### How the volume per atom of TiSe2O6 (P2_1/c) depends on biaxial strain in the (100) plane

I ran PBE in the unnamed code to find the biaxial strain in the (100) plane at which TiSe2O6 (P2_1/c) reaches a volume per atom of 15.51 Å³. The tolerance was 0.07 Å³. At the moment the only settings I can compute are -3, -1.5, 0, +1.5 and +3 %.

The first run, at 0 %, gives 15.13 Å³. The current value is too low. The relevant fact here is that stretching a crystal usually gives it more volume. Following it, the next setting is +1.5 %. That run gives 15.47 Å³. This is close enough to 15.51 Å³. The search ends after two runs.